# A search of crystals of space group P4/mmm for a chosen longitudinal speed of sound

The aim is to identify, among 11 crystals of space group P4/mmm, a crystal with a longitudinal speed of sound of 4.7 km/s within 0.1 km/s, calculating the longitudinal speed of sound of one candidate after another with PBEsol in the unnamed plane-wave code. The following table gives, for each candidate, the mean nearest-neighbour distance obtained in earlier calculations.

```
candidate,mean nearest-neighbour distance (Å)
TaVAl6,2.6777
BaNaZr2O6,2.2489
ZrHfN2,2.2621
Ge2SnPbSe4,2.9135
Al2RhMo,2.6349
AgIr2W,2.7050
CuIr,2.6260
Al5Co4Ru,2.4646
Al6Cu3PtRu2,2.5699
Pt4SiGe,2.4707
Hf2TaNbC4,2.2427
```

Earlier results for crystals of space group P4/mmm point to a tendency for the longitudinal speed of sound to be lower when the mean nearest-neighbour distance is larger, and the search makes use of this.

Starting with ZrHfN2, the calculation gives 6.8 km/s. Since the result lies above the target, the next candidate should have a larger mean nearest-neighbour distance. The crystal CuIr, with 2.6260 Å, gives 4.7 km/s. This meets the target of 4.7 km/s within the tolerance, so this crystal is the match, after two runs.